## Target band gap among crystals of two elements

This search looked among 11 crystals of two elements for one with a band gap of 2.05 eV, within 0.09 eV, calculating one candidate after another with PBE in VASP 6.6.1. Before these calculations, the structures had been relaxed with r2SCAN.

Each candidate's mean atomic mass, known beforehand, is given in the table below.

```
candidate  structure  mean atomic mass (u)
AuO2        I4_1/amd                    76
SiO2          P6_422                    20
AlMo3          Pm-3n                    79
GeO2            Pbcn                    35
SiC           P6_3mc                    20
MgTe2           Pa-3                    93
Al4Cu15       P4/mmm                    56
TiO2        P4_2/mnm                    27
Si3Ge11           Cm                    63
In2O3           Ia-3                    56
AlRu3           Immm                    83
```

The candidates were ordered using earlier results for crystals of two elements: in those, a higher mean atomic mass mostly meant a smaller band gap.

1. The search began with Si3Ge11, which gave 0.40 eV.
2. The value was below the target. A lower mean atomic mass was needed, and GeO2, at 35 u, gave 2.05 eV.

Its result matched 2.05 eV within the tolerance, which made it the crystal looked for.